# Maximum zone-centre phonon frequency without LO shift across crystals that contain mercury: a screening study

Among 14 crystals that contain mercury, the search is for one with a maximum zone-centre phonon frequency without LO shift of 661.8 cm⁻¹ within 30.0 cm⁻¹, using MACE-MPA-0+D3(BJ) calculations in MACE 0.3.16, one candidate at a time. Earlier calculations give the volume per atom of each candidate, as listed below.

```
candidate     structure  volume per atom (Å³)
ZnHgS2             P3m1                 22.57
Cd3Hg3Se5S         P3m1                 28.68
Al2HgSiO6         P-3m1                 11.04
CdHgS2           Pmn2_1                 25.71
ZnHgSeS            P3m1                 24.34
MgCd2HgS4            Cm                 24.71
K2Hg2SbAs         P-6m2                 31.06
HgO              P3_221                 16.84
Y2ZrHgO6         P2_1/c                 14.70
HgS         zinc blende                 26.09
Cs2HgS2O6          R-3m                 18.69
Cd2HgS3            Imm2                 25.57
MgHgS2             P3m1                 24.18
BeHg4Te5           Imm2                 32.19
```

Among crystals that contain mercury, a larger volume per atom has mostly gone with a lower maximum zone-centre phonon frequency without LO shift in earlier results. The choice of candidates follows this trend. The search opens with CdHgS2, which gives 273.6 cm⁻¹. Too low. Next comes Y2ZrHgO6, whose volume per atom is smaller, at 14.70 Å³, and its result is 671.4 cm⁻¹. With this result, the crystal sought has been found.